This section determines which share of Rb replaced by K brings the band gap of Rb2ClF (Pma2) to 6.47 eV within 0.02 eV, using HSE06@PBE in GPAW. The geometries had been optimized with PBE prior to the calculations reported here. Calculations are available only at 0, 25, 75 and 100 %.

At 100 %, the starting point, the value is 6.54 eV. A value that is too high at the extreme setting of the range leaves only one direction open. The search continued with 25 % and obtained 6.29 eV. A straight line through the previous two results crosses the target at about 79 %. Taking the nearest available setting, 75 %, yields 6.46 eV. The value falls within the tolerance, which ends the search after three runs.

For reference, the runs described above are listed below in the sequence in which they were made.

```
share replaced (%)  band gap (eV)
100                          6.54
25                           6.29
75                           6.46
```